The task is to find, among 15 crystals of space group Amm2, one with a minimum optical phonon frequency of 100 cm⁻¹, give or take 3 cm⁻¹. Each candidate is calculated in turn with PET-OMat-S in UPET. The bulk modulus of every candidate is known from previous calculations. Here they are.

\begin{tabular}{lr}
\hline
candidate & bulk modulus (GPa) \\
\hline
LaNbCoAu & 102.45 \\
Al5Ag3 & 79.46 \\
TaNb4C5 & 266.37 \\
CrCoB2 & 281.81 \\
TiWSi4 & 150.86 \\
Al2B2AsP3 & 106.08 \\
ZrFe2WO8 & 59.10 \\
Al2In2BiP3 & 55.72 \\
KHf2FeO6 & 132.98 \\
NiCu2Sn & 125.72 \\
TaCo4Ni2Mo & 228.31 \\
NiCu2Ag3Sn2 & 89.18 \\
Ti3Ta2VN6 & 290.18 \\
CuAg3Au2Sn2 & 83.17 \\
TaNb5P6 & 187.94 \\
\hline
\end{tabular}

Earlier results for crystals of space group Amm2 show a pattern. Those with a higher bulk modulus mostly have a higher minimum optical phonon frequency. That helps steer the search.

1. The first candidate is Al5Ag3. Its minimum optical phonon frequency comes out at 65 cm⁻¹.
2. That is too low, so the next candidate should have a higher bulk modulus. The choice is KHf2FeO6, whose bulk modulus is 132.98 GPa. It gives 53 cm⁻¹.
3. The guide misleads here. The result for KHf2FeO6 moved away from the target, showing that the bulk modulus is not everything. We keep going. A higher bulk modulus is needed after this low result, and TaCo4Ni2Mo, at 228.31 GPa, is calculated next, giving 109 cm⁻¹.
4. A straight line through the last two results puts the target at a bulk modulus of about 212.99 GPa. Of the candidates left, TaNb5P6 comes nearest, at 187.94 GPa. It gives 109 cm⁻¹.
5. This is above the target. A candidate with a lower bulk modulus should help, and TiWSi4 has one, at 150.86 GPa. Its result is 99 cm⁻¹.

That makes this crystal the answer. It took five runs to find it.